**The biaxial strain in the (001) plane at which GaAs (zinc blende) attains a specified volume per atom**

The aim is to find the biaxial strain in the (001) plane at which GaAs (zinc blende) attains a volume per atom of 24.0 Å³ (tolerance 0.1 Å³). Calculations with PBE in GPAW are used to answer this. Only the settings -3, -2, -1 and 0 % are accessible to the calculations.

A first calculation is made at -3 %, with the result 23.2 Å³.

At this stage the result is too low. It is known that stretching a crystal usually gives it more volume. The search therefore moves to -1 %, where the value is 23.7 Å³.

On a linear estimate from the last two runs, about +0.2 % is required. The run at 0 %, closest to this, gives 24.0 Å³.

With this result inside the tolerance, the search stops.

All runs are summarised in the following table in chronological order.

```
strain (%)  volume per atom (Å³)
-3                          23.2
-1                          23.7
0                           24.0
```